This section looks for the biaxial strain in the (001) plane that brings the strain normal to the plane of TiRh (P4/mmm) to 2.252 % within 0.300 %. Each run is an r2SCAN calculation in GPAW. Runs can only be done at the following settings: -2, -1, +1 and +2 %.

Our starting point is +2 %, with a result of -3.032 %. It helps to remember that a crystal that is stretched in a plane usually gets thinner across it. Our value is too low, so -1 % is the next setting on the right side, and it gives 1.228 %. Fitting a straight line to the last two points gives about -1.7 %. The closest setting we can use is -2 %, with a result of 2.222 %. This is within the tolerance of the target, so the search stops here.